### Searching crystals that contain niobium for a chosen minimum direct gap

Which of 13 crystals that contain niobium has a minimum direct gap of 0.465 eV, within 0.100 eV? The minimum direct gap is calculated with PBEsol in CP2K, one candidate at a time.

Earlier calculations give the mean nearest-neighbour distance for each candidate, as listed below.

```
candidate,mean nearest-neighbour distance (Å)
TaNbN2 (Imm2),2.216
Ba2NbGaO6 (P4/mmm),2.152
ZrNbNO3 (P2_1),2.019
Rb3NbO8 (I-42m),1.874
Rb3NbSe4 (I-42m),2.778
TaNbGa2O8 (P2),1.929
Nb2MoO8 (Cmm2),1.852
Rb2KNbO8 (I-42m),1.857
YNbO4 (I4_1/a),1.954
NaNbSe2 (P6_3/mmc),2.705
TaNbS5 (P2/m),2.299
Cs3NbO8 (I-42m),1.911
TiNbNO3 (P2_1),1.958
```

Among crystals that contain niobium, a larger mean nearest-neighbour distance mostly goes with a smaller minimum direct gap, according to earlier results. The search uses this as a guide.

For a start, TiNbNO3 is taken. Its minimum direct gap is 2.179 eV. That is too high, so the next candidate has a larger mean nearest-neighbour distance: TaNbS5, with 2.299 Å. It gives 0.504 eV. That matches the target of 0.465 eV, so this is the crystal sought. The search stops here.